The aim is to find, among 11 elemental crystals, a crystal whose elastic constant C44 is 80.87 GPa within 4.00 GPa. Each candidate is calculated in turn with RPBE in SIESTA 5.4.2.

Earlier calculations supply the volume per atom for all candidates, which are listed here.

```
candidate  structure  volume per atom (Å³)
Nb               bcc                 18.50
Sc               bcc                 25.66
Ge           diamond                 25.43
In               fcc                 29.25
Li               bcc                 20.68
C            diamond                  5.84
Cu               fcc                 12.39
Ca               fcc                 42.33
Mo               bcc                 16.06
Sn           diamond                 38.41
Mg               fcc                 23.86
```

Earlier results for elemental crystals show that those with a larger volume per atom mostly have a lower elastic constant C44, and this guides the choice. Calculated first, Li gives an elastic constant C44 of 12.28 GPa. That lies below the target. Choosing a smaller volume per atom leads to Nb, at 18.50 Å³, which gives 16.74 GPa. That is too low, so a crystal with a smaller volume per atom comes next: Cu, with 12.39 Å³. It gives 75.85 GPa. Since the value is too low, C follows, with its smaller volume per atom of 5.84 Å³. The result is 550.06 GPa. Going by the results so far and the rule that guided the search, the wanted crystal should have a volume per atom between 5.84 Å³ and 12.39 Å³. None of the untried candidates lies in that range, so the search ends here. The closest result came from Cu, with 75.85 GPa.